**Tuning the volume per atom of TiTaPd2Si4 (Pm) through the pressure**

This page records a search for the pressure that gives TiTaPd2Si4 (Pm) a volume per atom of 14.84 Å³, within 0.05 Å³. All runs were made with r2SCAN in the unnamed code. Only the settings 0, 2.5, 5 and 10 GPa can be used for the runs.

The search is started at 5 GPa, where 14.57 Å³ results. Because pressure lowers the volume per atom, a value that is too low indicates on which side the next setting should lie. The setting 0 GPa was taken and yielded 15.10 Å³. The last two runs are joined by a straight line, which meets the target at about 2.5 GPa. The nearest setting, 2.5 GPa, gives 14.83 Å³. The target of 14.84 Å³ is reached within the tolerance. No further settings were tried.

The runs described in this section are listed below in chronological order.

```
pressure (GPa),volume per atom (Å³)
5,14.57
0,15.10
2.5,14.83
```